**Finding the biaxial strain in the (001) plane that gives ZrO2 (I4_1/amd) a chosen density**

Our question: at what biaxial strain in the (001) plane does the density of ZrO2 (I4_1/amd) reach 4.725 g/cm³, within 0.008 g/cm³? We answer it with PBE calculations in CP2K 2026.2. Our choice is limited to -1.5, 0, +1.5 and +3 %. Any other setting is outside what we can compute.

We start at +1.5 %. The result is 4.628 g/cm³. We are too low at the moment. Recall that stretching a crystal usually lowers its density. This points us to -1.5 %, which gives 4.730 g/cm³. Target met. At -1.5 % the result is 4.730 g/cm³. The search took two runs in all. Between the runs, interpolation places exactly 4.725 g/cm³ near -1.35 %.